The task is to find, among 12 crystals that contain phosphorus, a crystal with an elastic constant C12 of 23.0 GPa within 3.0 GPa. We calculate one candidate after another with PBE, using VASP 6.6.1. Earlier calculations give the mean nearest-neighbour distance of each candidate, as listed below.

| candidate | structure | mean nearest-neighbour distance (Å) |
|---|---|---|
| In3SbP2 | I-4m2 | 2.6507 |
| ZrIrP2 | P4/nmm | 2.5722 |
| Al4As3P | P3m1 | 2.4424 |
| Hf2Sn2PI | P4mm | 2.8801 |
| Na2LiInP2 | P-4m2 | 2.7340 |
| ScAlP2 | P3m1 | 2.4301 |
| BP | R-3m | 1.8696 |
| Al2Ga4As3P3 | P3m1 | 2.4205 |
| Hf2Si2PI | P4mm | 2.6828 |
| RbPb2PBr2 | P-6m2 | 3.1902 |
| Cs2Na2PBr | P4mm | 3.2135 |
| Al3BiSbP | P3m1 | 2.5524 |

The choice follows a trend from earlier results. In crystals that contain phosphorus, the elastic constant C12 is mostly lower when the mean nearest-neighbour distance is larger. For the first candidate, Al2Ga4As3P3, we obtain 44.9 GPa. To bring the result down, we look for a crystal with a larger mean nearest-neighbour distance. ZrIrP2, at 2.5722 Å, gives 194.6 GPa. For ZrIrP2, the result departs from the target, which the rule of thumb does not predict. Other factors besides the mean nearest-neighbour distance play a role, so we continue. With the result above the target, we turn to a larger mean nearest-neighbour distance. The candidate Cs2Na2PBr has a mean nearest-neighbour distance of 3.2135 Å and gives 2.2 GPa. A linear estimate from the last two results points to a mean nearest-neighbour distance of about 3.1442 Å. RbPb2PBr2 comes closest among those left, with 3.1902 Å, and gives 20.8 GPa. The result falls within the tolerance, so this is the crystal the search is after.